**Finding the share of N replaced by C that gives Ta2N (P-31m) a target bulk modulus**

I look for the share of N replaced by C that gives Ta2N (P-31m) a bulk modulus of 240.2 GPa, within 1.0 GPa. Method: PET-MAD-S 1.6, run in UPET. Only 0, 33.3, 66.7 and 100 % can be computed, so I stay with those.

I begin with 66.7 % and get 259.5 GPa. The result is too high. With only one point I do not know which way to move, so I run 33.3 %: 244.4 GPa. The last step went the right way, only not far enough. At 0 % the result is 240.3 GPa. This is close enough to 240.2 GPa. The search ends after three runs.